Which of these 10 crystals that contain bismuth has an elastic constant C33 of 80 GPa, within 8 GPa? We calculate the elastic constant C33 for one candidate at a time, using MACE-MPA-0+D3(BJ) in MACE.

Each candidate's formation energy is known from earlier calculations, as shown in this table:

```json
[
  {"candidate": "CuBiAsCl", "structure": "R3m", "formation energy (eV/atom)": -0.1910},
  {"candidate": "GaBi3O6", "structure": "R3", "formation energy (eV/atom)": -1.5332},
  {"candidate": "CuSiBiS", "structure": "R3m", "formation energy (eV/atom)": -0.0494},
  {"candidate": "AgBiPI", "structure": "R3m", "formation energy (eV/atom)": -0.1151},
  {"candidate": "LaAl2BiO6", "structure": "P-3m1", "formation energy (eV/atom)": -2.7316},
  {"candidate": "Bi3Sb5", "structure": "R3m", "formation energy (eV/atom)": -0.0020},
  {"candidate": "Bi2Sb2Te5Se", "structure": "R3m", "formation energy (eV/atom)": -0.2337},
  {"candidate": "Ba2YBiO6", "structure": "P4/mmm", "formation energy (eV/atom)": -2.6067},
  {"candidate": "MnBi2Te2Se2", "structure": "R-3m", "formation energy (eV/atom)": -0.3147},
  {"candidate": "BiAsTe2S", "structure": "R3m", "formation energy (eV/atom)": -0.1765}
]
```

For crystals that contain bismuth, a higher formation energy mostly goes with a lower elastic constant C33, as earlier results show. That helps us decide which candidate to try.

The first candidate is Bi2Sb2Te5Se, which gives 45 GPa.

That is too low, so next we try a crystal with a lower formation energy: MnBi2Te2Se2, whose formation energy is -0.3147 eV/atom. It gives 62 GPa.

Since the result is too low, the next candidate should have a lower formation energy. We take GaBi3O6 (-1.5332 eV/atom) and get 84 GPa.

This crystal meets the target of 80 GPa, so no more candidates need to be checked. In total the search took three runs.